The task: find the share of Zr replaced by Hf at which Zr2CN (C2/m) has a formation energy of -1.510 eV/atom, to within 0.003 eV/atom. Each run is an LDA calculation in VASP 6.6.1. Keep in mind that runs can be done at 0, 33.3, 66.7, 83.3 and 100 % and nowhere in between.

The search begins at 66.7 %, which gives -1.488 eV/atom.
We are too high, and a single run says nothing about the direction. So we also run at 100 %, which gives -1.510 eV/atom.
The result is within the tolerance, so no more runs are needed. The search took two runs.